Task: find the biaxial strain in the (100) plane at which CuBSe2 (I-42d) has a volume per atom of 16.69 Å³ ± 0.01 Å³, using PBEsol in VASP. The available settings are -0.5, 0, +0.5 and +1 %, and no others.

We start at 0 % and obtain 16.61 Å³. The value so far is too low. Since stretching a crystal usually gives it more volume, the next setting is +0.5 %, which gives 16.69 Å³. That meets the target 16.69 Å³ within the tolerance. Search complete after two runs.